Here we search for one setting. What biaxial strain in the (001) plane brings the band gap of Ba2TiSnO6 (Fm-3m) to 5.00 eV? We accept any result within 0.03 eV. The runs use GPAW with GLLB-SC. A note on structures. These were relaxed with PBEsol before the calculations here. We can only run the calculation at a fixed set of settings. These are -2.4, -1.2, 0, +1.2 and +2.4 %.

The first run is at 0 %. It gives 5.22 eV. The value is above the target. With a single point we cannot yet see the direction. We try −2.4 %. The result is 5.50 eV. Draw a straight line through the last two runs. It reaches the target at about +1.9 %. The nearest available setting is +2.4 %. It gives 4.81 eV. A linear estimate from the last two runs puts the target near +1.1 %. We take the closest setting we have, +1.2 %. The result is 5.01 eV. This is within the tolerance, and the search ends. In total we made four runs.

Below, each run appears once, in the order in which it was made.

\begin{tabular}{lr}
\hline
strain (\%) & band gap (eV) \\
\hline
0 & 5.22 \\
-2.4 & 5.50 \\
2.4 & 4.81 \\
1.2 & 5.01 \\
\hline
\end{tabular}